Question: which of 12 films that contain silicon reaches a maximum atomic spin moment of 3.6 μB, within 0.1 μB? Candidates are taken one by one and calculated with PBE in SIESTA. Before these calculations, the structures had been relaxed with PBEsol.

For each candidate, the density of states near the Fermi level is already available from earlier work. The table lists them.

```json
[
  {"candidate": "Co2Pd4Si3(010)", "crystal structure": "Amm2", "film": "15.5 Å", "DOS within 0.2 eV of the Fermi level (states/eV per atom)": 0.6},
  {"candidate": "Fe2NiSi(110)", "crystal structure": "F-43m", "film": "3.9 Å", "DOS within 0.2 eV of the Fermi level (states/eV per atom)": 0.8},
  {"candidate": "Fe3Si(110)", "crystal structure": "Fm-3m", "film": "7.9 Å", "DOS within 0.2 eV of the Fermi level (states/eV per atom)": 0.9},
  {"candidate": "CoRuSi2(100)", "crystal structure": "P2_1", "film": "13.7 Å", "DOS within 0.2 eV of the Fermi level (states/eV per atom)": 0.5},
  {"candidate": "FeMoSi2(100)", "crystal structure": "P2_1", "film": "9.3 Å", "DOS within 0.2 eV of the Fermi level (states/eV per atom)": 0.8},
  {"candidate": "YMnSi(100)", "crystal structure": "P4/nmm", "film": "9.7 Å", "DOS within 0.2 eV of the Fermi level (states/eV per atom)": 0.8},
  {"candidate": "CsFe2SiAs(100)", "crystal structure": "I4mm", "film": "7.3 Å", "DOS within 0.2 eV of the Fermi level (states/eV per atom)": 0.8},
  {"candidate": "MnCoSi(001)", "crystal structure": "Pnma", "film": "6.8 Å", "DOS within 0.2 eV of the Fermi level (states/eV per atom)": 0.8},
  {"candidate": "FeCo3Si4(001)", "crystal structure": "–", "film": "9 Å, Fe at the surface", "DOS within 0.2 eV of the Fermi level (states/eV per atom)": 0.7},
  {"candidate": "CrFeSi2(001)", "crystal structure": "P2_1", "film": "13.5 Å", "DOS within 0.2 eV of the Fermi level (states/eV per atom)": 0.8},
  {"candidate": "LaMn2Si2(101)", "crystal structure": "I4/mmm", "film": "3.7 Å", "DOS within 0.2 eV of the Fermi level (states/eV per atom)": 0.8},
  {"candidate": "Mn2RuSi(110)", "crystal structure": "F-43m", "film": "4.0 Å", "DOS within 0.2 eV of the Fermi level (states/eV per atom)": 1.1}
]
```

Among films that contain silicon, a higher density of states near the Fermi level has mostly gone with a larger maximum atomic spin moment in earlier results. The search uses this to pick candidates.

For YMnSi(100), the first candidate, the result is 2.5 μB.

Since the value lies below the target, we take Fe3Si(110), whose density of states near the Fermi level is higher at 0.9 states/eV per atom. Its result is 2.7 μB.

Below the target. Next is Mn2RuSi(110), with a density of states near the Fermi level of 1.1 states/eV per atom, which is higher. The calculation gives 3.5 μB.

This crystal is the one that was looked for, so the search stops here.